### A crystal with a chosen substitution energy from among silicon-doped crystals that contain nitrogen

Among 15 silicon-doped crystals that contain nitrogen, we look for one whose substitution energy comes to -1.78 eV within 0.30 eV, calculating the substitution energy with PET-OMat-S in UPET for one candidate after another. The table below gives the change in volume per atom of every candidate, taken from earlier calculations.

```
candidate  crystal structure                                                               defect  change in volume (%)
Al6C3N2                 R-3m                                           Si-doped, cell of 44 atoms                   3.4
Al2Ga3N5                  Cm                                           Si-doped, cell of 30 atoms                  -1.1
ScAlN2                    Cm                                           Si-doped, cell of 36 atoms                  -0.8
YSc2AlN4                P2/m                                           Si-doped, cell of 32 atoms                   0.1
Al3Ga3PN5               P3m1                                           Si-doped, cell of 36 atoms                  -0.2
Zr2CN                   R-3m                                           Si-doped, cell of 32 atoms                   2.9
B3PN2                   P3m1                                           Si-doped, cell of 24 atoms                  -0.5
AlGa7N8                   Cm                                           Si-doped, cell of 48 atoms                   3.3
Al2Ga2PN3               P3m1                                           Si-doped, cell of 32 atoms                  -0.2
BN                    Cmc2_1  Si-doped, +1% biaxial strain in the (11-20) plane, cell of 32 atoms                   2.5
Ga2In3N5                 R3m                                           Si-doped, cell of 30 atoms                   4.3
Al5BN6                    R3                                           Si-doped, cell of 48 atoms                   1.4
Mg3BN3              P6_3/mmc                                           Si-doped, cell of 56 atoms                   1.2
MgGeN2                  P3m1                                           Si-doped, cell of 36 atoms                  -1.2
AlGa2PN2                  Cm                                           Si-doped, cell of 24 atoms                  -0.4
```

The candidates are chosen with a rule drawn from earlier results for silicon-doped crystals that contain nitrogen, in which those with a larger change in volume per atom have mostly shown a higher substitution energy.

The first candidate is Si-doped AlGa7N8, whose substitution energy comes out as 5.19 eV.

This is too high, so a crystal with a smaller change in volume per atom comes next: Si-doped Al2Ga3N5, whose change in volume per atom is -1.1 %. It gives 0.86 eV.

As the last result is too high, we move to Si-doped MgGeN2, whose change in volume per atom is smaller at -1.2 %, and obtain -1.84 eV.

This is the crystal that was sought, and the search ends here.